To find a crystal among 11 crystals that contain bromine with an effective hole mass of 0.42 mₑ to within 0.04 mₑ, sequential optB88-vdW calculations were carried out in SIESTA. The minimum direct gap of each candidate, known from earlier calculations, is listed below.

| candidate | minimum direct gap (eV) |
|---|---|
| Ca2H2BrCl (P4mm) | 4.1 |
| K2BrCl (C2/m) | 4.6 |
| TaBiBr8 (P2/m) | 0.7 |
| LiBr (wurtzite) | 5.0 |
| SrSnBr4 (P4/nmm) | 2.6 |
| RbPbI2Br (Pmmm) | 2.3 |
| CsGeI2Br (Pmm2) | 0.7 |
| Na4Br3Cl (Pm-3m) | 4.5 |
| KBr (rock salt) | 4.6 |
| Na5Br2Cl3 (Immm) | 4.4 |
| NaBr (rock salt) | 4.3 |

Candidates were chosen according to earlier findings for crystals that contain bromine, in which a larger minimum direct gap mostly accompanied a larger effective hole mass.

The search started with Na4Br3Cl and obtained 1.07 mₑ.

To lower the result, we selected RbPbI2Br, whose minimum direct gap of 2.3 eV was smaller, and obtained 0.43 mₑ.

The result met the target of 0.42 mₑ within the tolerance, and this crystal was taken as the one sought.